The question here is which of 13 crystals that contain potassium has a band gap of 7.3 eV, within 0.1 eV. The band gap is calculated with LDA in ABINIT, one candidate at a time.

The table below lists the volume per atom for each candidate, taken from earlier calculations.

```
candidate                 volume per atom (Å³)
KNbO3 (cubic perovskite)                 12.35
K2TaNbO6 (Fm-3m)                         12.28
KH (rock salt)                           20.46
KHF2 (I4/mcm)                            12.10
KZnAs (P6_3/mmc)                         24.42
KNbO3 (R3m)                              12.42
K2S (P6_3/mmc)                           25.71
KCdSb (P4/nmm)                           29.51
KCdBi (P4/nmm)                           31.18
K2Te (P6_3/mmc)                          33.97
KZnP (P6_3/mmc)                          22.54
KCdP (P4/nmm)                            23.82
K2Se (P6_3/mmc)                          28.53
```

What helps here is that, for crystals that contain potassium, earlier results show a larger volume per atom mostly going with a smaller band gap. I picked candidates on that basis.

1. The first candidate was KCdBi, with a band gap of 0.0 eV.
2. Too low, so the search moved to a smaller volume per atom. The next candidate, KHF2 with 12.10 Å³, gave 7.3 eV.

Since that is close enough to 7.3 eV, this crystal is the one the search was meant to find, and the search ends after two runs.